We seek the biaxial strain in the (001) plane at which Si3SnO8 (Pmmm) has a mean nearest-neighbour distance of 1.787 Å, to within 0.003 Å, and determine it with CHGNet 0.3.0 calculations in the chgnet package. For this question the available settings are -2, -1, 0, +1 and +2 %, and the answer must be drawn from among them.

Starting at 0 %, we find 1.815 Å. The value so far is too high. Since stretching a crystal usually moves its atoms apart, the next setting lies on the side that corrects this, and it is -2 %. It gives 1.788 Å. The result meets the target of 1.787 Å within the tolerance, which ends the search after two runs.